# Finding the biaxial strain in the (001) plane at which ZrHfCu2Si4 (P4mm) reaches a target in-plane stress

The goal is an in-plane stress of −2.4 GPa for ZrHfCu2Si4 (P4mm), within 0.5 GPa, by adjusting the biaxial strain in the (001) plane. The runs below were done with PET-OMat-S in UPET 0.3.1. Only the following settings can be run: -2, -1, +1 and +2 %.

The first run, at −2 %, gives −5.0 GPa.

The value so far is too low. Since more stretching needs more tensile stress, the next setting to try is −1 %, which gives −2.6 GPa.

That falls within the tolerance around the target, which ends the search.